**Screening crystals with the cubic perovskite structure that contain oxygen for a given band gap**

This section looks for a band gap of 2.18 eV, within 0.09 eV, among 10 crystals with the cubic perovskite structure that contain oxygen. We compute the band gap of each candidate separately, with MS2 in GPAW. The geometries come from an earlier relaxation with r2SCAN. For all candidates, the mean atomic mass is known in advance. It is given below.

```
candidate  mean atomic mass (u)
BaWO3                      73.8
SrGeO3                     41.6
BaTiO3                     46.6
CaWO3                      54.4
CaTiO3                     27.2
SrWO3                      63.9
CaHfO3                     53.3
HfCdO3                     67.8
BaNbO3                     55.6
SrSnO3                     50.9
```

For crystals with the cubic perovskite structure that contain oxygen, a higher mean atomic mass mostly goes with a smaller band gap. The search uses this trend to pick candidates. First comes HfCdO3. Its result is 0.00 eV. Too low. The next candidate should have a lower mean atomic mass. BaTiO3, at 46.6 u, gives 2.12 eV. This crystal meets the target of 2.18 eV. No more candidates need testing.